For LuAlGa2O6 (Cm), the biaxial strain in the (001) plane is varied until the minimum direct gap comes to 5.049 eV, within 0.050 eV. The calculations use HSE06@PBE in GPAW. All calculations start from structures previously relaxed with PBE. The choice of setting is restricted to -3, -1.5, 0, +1.5 and +3 %.

The first run, at −3 %, gives 5.161 eV.

The value from the first run, taken at a range limit, exceeds the target. The search continues on the one open side with 0 %, which gives 4.776 eV.

The last two results, joined by a straight line, reach the target at about −2.1 %. At −1.5 %, the nearest available setting, the result is 5.038 eV.

−1.5 % is the answer, with a result of 5.038 eV.